A screen of crystals of 5 elements for a chosen band gap

We want to find which of 10 crystals of 5 elements has a band gap of 1.651 eV, within 0.090 eV. We calculate the band gap for one candidate at a time with LDA in VASP. The calculations use crystal structures that we relax beforehand with PBE.

Before the search, we collect the known mean atomic mass of every candidate in a table.

```
candidate               mean atomic mass (u)
SiGeCSO (Cc)                           32.16
BaSrTiRuO6 (F-43m)                     46.99
YScAlInN4 (Pmm2)                       41.46
Cs3KAg2BiSb (Pm)                      123.04
Cs2K2Ag2BiSb (Pm)                     111.31
HfSiGe3SnN8 (Pm)                       46.80
HfTi2Ta2NbN6 (Pmm2)                    67.76
BaSr3Sc2Nb2O12 (P4mm)                  43.40
Hf2Sn2TeSe2S5 (P1)                     86.69
Ba4ZrHf2PbO12 (I4/mmm)                 69.84
```

For crystals of 5 elements, earlier results link a higher mean atomic mass to a smaller band gap in most cases, and this guides the choice.

For the first candidate, BaSrTiRuO6, we obtain 0.000 eV. With the result below the target, we turn to a lower mean atomic mass. The candidate SiGeCSO has a mean atomic mass of 32.16 u and gives 2.234 eV. A straight line through the last two results places the target at a mean atomic mass of about 36.03 u. Of the remaining candidates, YScAlInN4 (Pmm2) comes closest (41.46 u), and it gives 1.286 eV. The search toward the target of 1.651 eV ends without a match. Based on the results and the rule I follow, the mean atomic mass should lie between 32.16 u and 41.46 u, but none of the candidates I have not yet tried falls there. The closest value belongs to YScAlInN4 (Pmm2): 1.286 eV.